The search is for a crystal among 14 crystals of space group Im-3m whose density is 5.84 g/cm³, within 0.20 g/cm³. Candidates are calculated one at a time with PBE in the unnamed code. For all candidates, the mean atomic mass is known beforehand. It is listed below.

```
candidate  mean atomic mass (u)
CdTe3                       124
PbSb3                       143
BeH4                          3
Hf3H                        134
Al4CoNi3                     43
Ni3Si                        51
SiB4                         14
AlNi3                        51
In3Cu                       102
PdC3                         36
CaB12                        13
LiF3                         16
Si5As3                       46
Si3Bi                        73
```

Previous results for crystals of space group Im-3m show mean atomic mass and density rising mostly together, those with a higher mean atomic mass having a higher density. This guides the selection.

CdTe3 is taken first, with a result of 6.69 g/cm³. To bring the value down, a crystal with a lower mean atomic mass is needed. In3Cu, with 102 u, gives 6.69 g/cm³. The value exceeds the target, so the search moves to a lower mean atomic mass, taking Si3Bi (73 u). Its result is 5.76 g/cm³. This crystal meets the target, and the search ends after three runs.